The task is to find, among 11 crystals of three elements, one with a longitudinal speed of sound of 5.5 km/s within 0.1 km/s. Candidates are calculated one by one with PBEsol in Quantum ESPRESSO. From earlier calculations, the candidates have the following values of volume per atom:

| candidate | volume per atom (Å³) |
|---|---|
| ZrNiSn (half-Heusler) | 18.6 |
| GaCuO2 (R-3m) | 10.9 |
| ZrCoSb (half-Heusler) | 18.2 |
| CsMnF3 (cubic perovskite) | 15.9 |
| TiPtSi (half-Heusler) | 16.6 |
| TaAl6W (Cmmm) | 15.2 |
| Y2MgB6 (R-3m) | 11.1 |
| ZnCdSe2 (P-4m2) | 25.2 |
| Mg3ZnSe4 (P4/mmm) | 19.7 |
| Li8TeS3 (Pm-3m) | 16.8 |
| ScGa2N3 (I-4m2) | 12.3 |

The search is guided by a trend seen in earlier results for crystals of three elements: where the volume per atom is larger, the longitudinal speed of sound is mostly lower.

For the first candidate, TaAl6W, the longitudinal speed of sound comes out as 6.2 km/s.

The result is too high. A crystal with a larger volume per atom follows, Li8TeS3 at 16.8 Å³, and gives 5.7 km/s.

Since the value lies above the target, ZrCoSb is chosen next for its larger volume per atom of 18.2 Å³. It yields 5.7 km/s.

Too high, so the search moves to a larger volume per atom. The choice is ZrNiSn, with 18.6 Å³, which gives 5.5 km/s.

The result lies within the tolerance, so this crystal is the one sought. The search took four runs.